### Finding the strain along [111] under uniaxial stress that gives LaAlO3 (cubic perovskite) a chosen volume per atom

For LaAlO3 (cubic perovskite), the volume per atom should reach 10.961 Å³, within 0.010 Å³. The task is to find the strain along [111] under uniaxial stress at which this happens. Each run is a PET-OMat-S calculation in UPET 0.3.1. The calculations can only be done at -1.6, -0.8, 0, +0.8 and +1.6 %.

I started at 0 %. This gives 11.062 Å³.

So far the result is too high. Since stretching a crystal usually gives it more volume, the next setting should be -1.6 %. The run with -1.6 % gives 10.955 Å³. The target of 10.961 Å³ is met within the tolerance. The search took two runs.